The task: find, among 11 crystals of space group P3m1 that contain nitrogen, a crystal whose density equals 3.4 g/cm³ to within 0.2 g/cm³. PBE calculations in VASP 6.6.1 handle one candidate at a time. The candidates and their known mean atomic masses:

```
candidate   mean atomic mass (u)
ZrTaNb4N6                   60.7
CdGeN2                      53.3
AlFeAsN                     42.9
TaV2CN2                     53.8
InSbAsN                     81.4
AlSbAsN                     59.4
Al3SbPN                     41.3
GaSbAsN                     70.1
Sc3AlGa2N6                  32.1
AlB3N4                      14.4
TaWN                       126.3
```

Earlier results on crystals of space group P3m1 that contain nitrogen guide the search. In that group, crystals whose mean atomic mass is higher mostly have a higher density.

TaWN comes first. Its density is 16.1 g/cm³.

The value lies above the target, so the next candidate has a lower mean atomic mass: AlB3N4 at 14.4 u, giving 3.4 g/cm³.

That matches the target 3.4 g/cm³ within the tolerance, and the search stops at this crystal after two runs.